# Finding the strain along [110] under uniaxial stress at which ZnSe (zinc blende) reaches a target band gap

Goal: find the strain along [110] under uniaxial stress that gives ZnSe (zinc blende) a band gap of 0.946 eV, to within 0.009 eV. Method: WC in PySCF. The structures used here come from an earlier relaxation with r2SCAN. Only 0, +1.5, +3 and +4.5 % can be used as settings.

Starting at +1.5 % gives 1.061 eV. This is too high. One run does not show which way to go. So a second run is made at +3 %. It gives 1.000 eV. The last two runs define a straight line. It meets the target at roughly +4.3 %. At +4.5 %, the nearest setting, we get 0.945 eV. The tolerance is met, and no further run is needed.